Finding a crystal with a given ionisation energy among films with (11-20) faces

Goal: among 12 films with (11-20) faces, find one whose ionisation energy is 3.173 eV within 0.100 eV. Method: PBEsol calculations in VASP 6.6.1, one candidate after another.

Before choosing, we collect what is already known. Earlier calculations provide the band gap for each candidate:

| candidate | crystal structure | film | band gap (eV) |
|---|---|---|---|
| Cd2PI(11-20) | P3m1 | 8.7 Å | 1.3 |
| ZnCdAsI(11-20) | R3m | 4.4 Å | 2.3 |
| ScInSO(11-20) | – | 7 Å, O at the surface | 1.3 |
| ZnCdO2(11-20) | P3m1 | 13.5 Å | 0.5 |
| CaZn2SbAs(11-20) | P3m1 | 6.4 Å | 0.6 |
| MgS(11-20) | wurtzite | 10.1 Å | 3.4 |
| Ca4Sb2Se(11-20) | P-6m2 | 5.0 Å | 0.7 |
| CaLi4MgSi2(11-20) | R3m | 11.2 Å | 0.2 |
| CdHg4S5(11-20) | R3m | 8.3 Å | 0.9 |
| ScAlGaN3(11-20) | P3m1 | 9.7 Å | 2.0 |
| AlGaO3(11-20) | R3c | 9.8 Å | 2.3 |
| In2PN(11-20) | P3m1 | 3.8 Å | 1.6 |

To decide which candidate to try, we use what is known about films with (11-20) faces. Earlier results show that those with a larger band gap mostly have a higher ionisation energy. Candidate 1 is MgS(11-20), with a calculated ionisation energy of 6.474 eV. To lower the result, we choose a smaller band gap. The candidate Ca4Sb2Se(11-20) (0.7 eV) gives 3.123 eV. The result lies within the tolerance around the target, which makes this crystal the answer to the search.